Which biaxial strain in the (0001) plane gives Pd (P6_3/mmc) a volume per atom of 15.68 Å³, within 0.02 Å³? Runs with PET-OMat-S in UPET settle it. The search is limited to 0, +1, +2 and +3 %, as runs at other settings are not possible.

First run: 0 %, result 15.36 Å³. The value so far is too low. Since stretching a crystal usually gives it more volume, the next setting is +2 %. It gives 15.67 Å³. This is within the tolerance of the target, so the search ends.